## Target Young's modulus search across crystals of space group P2/m

Goal: find which of 12 crystals of space group P2/m has a Young's modulus of 239 GPa, within 7 GPa. We calculate the Young's modulus one candidate at a time with PET-OMAD-S in UPET. The mean nearest-neighbour distances of the candidates come from earlier calculations and are listed below.

<table>
<tr><th>candidate</th><th>mean nearest-neighbour distance (Å)</th></tr>
<tr><td>TiNbMo2</td><td>2.706</td></tr>
<tr><td>Al6Cu2Ag</td><td>2.514</td></tr>
<tr><td>Al2CuAg</td><td>2.668</td></tr>
<tr><td>Ti2NbWO8</td><td>1.969</td></tr>
<tr><td>Cu3PtSn4</td><td>2.608</td></tr>
<tr><td>Ag3PtSn4</td><td>2.750</td></tr>
<tr><td>SrHf5</td><td>3.065</td></tr>
<tr><td>CuAu3Sb4</td><td>2.735</td></tr>
<tr><td>GeSn3</td><td>2.669</td></tr>
<tr><td>Au3PtSn4</td><td>2.757</td></tr>
<tr><td>Ta3Nb</td><td>2.828</td></tr>
<tr><td>Zr2TiN3</td><td>2.192</td></tr>
</table>

Among crystals of space group P2/m, a larger mean nearest-neighbour distance mostly goes with a lower Young's modulus, according to earlier results. The search uses this to pick candidates.

SrHf5 goes first, with a Young's modulus of 61 GPa. Too low. We pick Al6Cu2Ag with a smaller mean nearest-neighbour distance of 2.514 Å and obtain 96 GPa. That is too low, so we move to a crystal with a smaller mean nearest-neighbour distance: Ti2NbWO8, at 1.969 Å. It gives 242 GPa. That settles it. This crystal is the one sought, found after three runs.